The aim is to find the share of Sn replaced by Hf at which SnC (wurtzite) attains a density of 8.5 g/cm³, to within 0.2 g/cm³. Calculations with PET-MAD-S 1.6 in UPET provide the answer. Runs are available at 0, 16.7, 50, 83.3 and 100 % and at no other settings.

The search starts at 0 %, where the result is 6.8 g/cm³.

With the first run at the edge of the range and its value too low, every remaining candidate lies on one side. The search turns to 16.7 % and obtains 7.3 g/cm³.

Drawing a straight line through the two latest results puts the target near 57 %. At 50 %, the closest setting on offer, the result is 8.4 g/cm³.

With this result inside the tolerance, the search concludes.

The runs discussed above appear in order in the following table.

| share replaced (%) | density (g/cm³) |
|---|---|
| 0 | 6.8 |
| 16.7 | 7.3 |
| 50 | 8.4 |